### Search over pressure for a target lattice parameter a in GeTeO4 (Cmmm)

The following runs, performed with PET-MAD-S 1.6 in UPET, seek the pressure that brings the lattice parameter a of GeTeO4 (Cmmm) to 6.616 Å, with a tolerance of 0.008 Å. Calculations are available only at the following settings: 0, 5, 10, 15 and 20 GPa.

The first run, at 20 GPa, gives 6.546 Å. So far the result is too low. It is known that pressure usually shortens the lattice parameters. The search therefore moves to 10 GPa, which yields 6.617 Å. This is close enough to the target of 6.616 Å to satisfy the tolerance. The search therefore ends, having required two runs. By interpolation between the results, the setting for exactly 6.616 Å is estimated at about 10.14 GPa.